Which of 16 crystals of space group C2/m has an effective hole mass of 4.134 mₑ, within a tolerance of 0.200 mₑ? To answer this, the effective hole mass of individual candidates is calculated in turn with PBE in CP2K.

Values of the band gap, obtained in earlier calculations, are available for all candidates and are given below.

<table>
<tr><th>candidate</th><th>band gap (eV)</th></tr>
<tr><td>Na2CrInO4</td><td>1.293</td></tr>
<tr><td>ScTaO4</td><td>3.605</td></tr>
<tr><td>MgSiO3</td><td>4.456</td></tr>
<tr><td>Al4GeO8</td><td>3.579</td></tr>
<tr><td>Hf3SiO8</td><td>2.808</td></tr>
<tr><td>Y6TaNbO14</td><td>3.036</td></tr>
<tr><td>CdPb3Se4</td><td>0.752</td></tr>
<tr><td>V2ZnCdO7</td><td>2.158</td></tr>
<tr><td>TiSiSn2O8</td><td>1.611</td></tr>
<tr><td>Pb6SeS5</td><td>0.409</td></tr>
<tr><td>YSc2Al2N5</td><td>0.622</td></tr>
<tr><td>ZrSiSn2O8</td><td>2.019</td></tr>
<tr><td>CdPb5Te6</td><td>0.652</td></tr>
<tr><td>HfSiSn2O8</td><td>1.987</td></tr>
<tr><td>Sr2HfSnO6</td><td>3.766</td></tr>
<tr><td>Hf3SnO8</td><td>2.511</td></tr>
</table>

Earlier results for crystals of space group C2/m show that those with a larger band gap mostly also have a larger effective hole mass. This tendency guides the choice of candidates here.

1. The calculation for ZrSiSn2O8, taken first, gives 1.879 mₑ.
2. Since the result falls short of the target, the next candidate is chosen with a larger band gap. This is ScTaO4, with a band gap of 3.605 eV, and its calculation yields 7.212 mₑ.
3. Drawing a straight line through the two most recent results, the target corresponds to a band gap of roughly 2.690 eV. Among the candidates left, Hf3SiO8, with 2.808 eV, lies closest, and its calculation gives 2.229 mₑ.
4. A linear estimate from the last two results puts the target near a band gap of 3.113 eV. The closest remaining candidate is Y6TaNbO14 (3.036 eV), which yields 1.736 mₑ.
5. With Y6TaNbO14, the result diverged from the target in spite of the rule of thumb, which suggests that more than the band gap is involved. To raise the result, a candidate with a larger band gap is selected, namely Al4GeO8 (3.579 eV). It yields 4.181 mₑ.

The result matches the target of 4.134 mₑ within the tolerance, so this crystal is identified as the one sought.